### Crystals of four elements: selection by density

A search was made among 12 crystals of four elements for a density of 7.729 g/cm³, within 0.100 g/cm³, with each candidate calculated in turn using MACE-MPA-0 in MACE 0.3.16.

Values of the mean atomic mass, already known for every candidate, are given in the table below.

```
candidate   structure  mean atomic mass (u)
YSc2Ga2N5         R3m                 38.83
NbSn2BiO6      P4/mmm                 63.53
LuYSi2O7         C2/m                 39.28
Al2InP2N           Pm                 40.79
La2CdSiO6      P4/mmm                 51.43
Hf4Nb2CN5       P-3m1                 81.82
CaZn5CdPd5       P3m1                 84.29
Ba3ZrRu2O9     P4/mmm                 56.62
Ti2NbMo3N6       P3m1                 46.71
LaInRh2Sb        I4mm                116.26
BaSrTi2O6        Pmm2                 41.67
Zn5PbSe3S3       P3m1                 72.27
```

In earlier results for crystals of four elements, crystals whose mean atomic mass was higher mostly also had a higher density. Candidates were chosen with this in mind. The search began with LuYSi2O7, which gave a density of 4.990 g/cm³. To raise the result, a candidate with a higher mean atomic mass was selected, namely Zn5PbSe3S3 (72.27 u). It gave 4.964 g/cm³. Against the expected tendency, Zn5PbSe3S3 gave a value further from the target, so the mean atomic mass could not account for everything. Being too low, the result led to the choice of LaInRh2Sb, a crystal with a higher mean atomic mass of 116.26 u, which yielded 8.540 g/cm³. To lower the result, a candidate with a lower mean atomic mass was selected, namely CaZn5CdPd5 (84.29 u). It gave 7.766 g/cm³. This crystal satisfied the requirement of 7.729 g/cm³, and the search closed after four runs.